Adjusting pressure to reach a target band gap in MgF2 (rutile)

Calculations at the GLLB-SC level in GPAW are used here to find at which pressure the band gap of MgF2 (rutile) equals 13.045 eV, within 0.020 eV. Relaxation of the structures had been done with r2SCAN before this step. The available settings are 0, 2.5, 5 and 10 GPa, and runs at settings in between are not possible.

Starting at 0 GPa, the calculation gives 12.801 eV. Too low at the extreme setting means the remaining settings are all on one side. The next run uses 5 GPa and returns 13.058 eV. Here the result falls within the tolerance around the target 13.045 eV, and the search ends.